Among 11 films with (11-20) faces, I look for one whose electron affinity is 3.5 eV within 0.1 eV. Each candidate gets its own PBEsol calculation in Quantum ESPRESSO.

For each candidate, the band gap from earlier calculations is:

```
candidate          crystal structure   film  band gap (eV)
Ga4C3(11-20)                    R-3m  6.7 Å           0.80
AlInO3(11-20)                    R3c  7.7 Å           1.81
ZnHg4Se5(11-20)                  R3m  8.5 Å           0.70
MgZn2CdS4(11-20)                 R3m  3.9 Å           2.76
CdPbSeS(11-20)                   R3m  8.2 Å           1.21
K5Br2Cl3(11-20)                 R-3m  4.5 Å           4.37
Al4GaSb2P3(11-20)                R3m  4.1 Å           1.66
In2PN(11-20)                    P3m1  5.7 Å           0.59
NaBiS2(11-20)                   R-3m  6.0 Å           0.51
GaIn2Sb3(11-20)                 P3m1  4.5 Å           1.02
Ca2BrCl3(11-20)                P-6m2  4.7 Å           4.73
```

Earlier results for films with (11-20) faces show that those with a larger band gap mostly have a smaller value of electron affinity. I use this to choose the next candidate. The search begins with CdPbSeS(11-20). Its electron affinity is 3.7 eV. The result is above the target. Next is Al4GaSb2P3(11-20), with a larger band gap of 1.66 eV, which gives 3.9 eV. The rule of thumb fails for Al4GaSb2P3(11-20): its result is further from the target. So the band gap does not settle it, and I keep searching. As the value is too high, the search moved to a larger band gap, choosing AlInO3(11-20) (1.81 eV). The calculation gave 4.8 eV. With AlInO3(11-20) the result went the wrong way, which shows that the band gap is not the only factor. I carry on. We need a larger band gap and take K5Br2Cl3(11-20), with 4.37 eV. It returns 1.5 eV. Linear estimate from the last two runs: a band gap of about 2.82 eV. Of those left, MgZn2CdS4(11-20) (2.76 eV) is nearest and gives 3.5 eV. With this crystal the search is complete after five runs.